Which of 15 crystals of space group Fm-3m has a maximum zone-centre phonon frequency without LO shift of 262.75 cm⁻¹, within 20.00 cm⁻¹? To find out, the maximum zone-centre phonon frequency without LO shift is calculated for one candidate at a time with MACE-MPA-0 in MACE. The mean nearest-neighbour distance of every candidate is already known from earlier calculations, as the following table shows.

```
candidate  mean nearest-neighbour distance (Å)
CuAg7                                     2.91
Ca2AgOsO6                                 2.14
Ni7Ru                                     2.52
TaCo6W                                    2.56
Ba2SbPO6                                  2.07
ZrTaPb2O6                                 2.21
CaLaTa2O6                                 2.19
Ba2YNbO6                                  2.25
TaSn2BiO6                                 2.23
Ca2SbPO6                                  2.00
La2TiFeO6                                 2.13
TiTaPb2O6                                 2.19
Sr2ScRuO6                                 2.15
Ba2BiAsO6                                 2.16
Ca2MgOsO6                                 2.10
```

Among crystals of space group Fm-3m, a larger mean nearest-neighbour distance has mostly gone together with a lower maximum zone-centre phonon frequency without LO shift in earlier results, and the search uses this to decide which candidate to try.

1. Taking TiTaPb2O6 first, we obtain 652.44 cm⁻¹.
2. Being above the target, the result points toward a larger mean nearest-neighbour distance, so we calculate TaCo6W (2.56 Å) and find 255.52 cm⁻¹.

Because this result meets the target of 262.75 cm⁻¹ within the tolerance, this crystal is the one the search was after.